## Tuning the mean nearest-neighbour distance of SrCl2 (fluorite) by biaxial strain in the (001) plane

Task: find the biaxial strain in the (001) plane at which the mean nearest-neighbour distance of SrCl2 (fluorite) reaches 3.0499 Å, within 0.0030 Å. Calculations with CHGNet 0.3.0 in the chgnet package answer this. The available settings are limited to -2, -1, 0, +1 and +2 %. No other values can be run.

Starting at 0 % gives 3.0450 Å. Stretching a crystal usually moves its atoms apart. As the value is too low, +1 % is the next setting to try. It gives 3.0576 Å. Look at 0 % and +1 %. No other setting lies between them. The target of 3.0499 Å falls between their results. But both results miss the tolerance. So the search ends with 0 % as the closest, at 3.0450 Å. Drawing a straight line between the two results gives about +0.4 %.